The biaxial strain in the (001) plane required for a given mean nearest-neighbour distance of HgSe (zinc blende)

The aim is to establish the biaxial strain in the (001) plane for which the mean nearest-neighbour distance of HgSe (zinc blende) lies within 0.0020 Å of 2.6560 Å. To this end, runs at several settings were made with Stillinger-Weber in LAMMPS 22 Jul 2025. Calculations can be performed only at the following settings: 0, +1.5, +3 and +4.5 %.

The initial run is made at +4.5 %. It gives 2.6688 Å.

The value obtained so far is too high. Since stretching a crystal usually moves its atoms apart, the next run is made at +1.5 %, which gives 2.6454 Å.

Drawing a straight line through the two most recent results, one expects the target at roughly +2.9 %. At +3 %, the nearest setting to this, the value is 2.6568 Å.

It agrees with the target of 2.6560 Å within the tolerance, which concludes the search.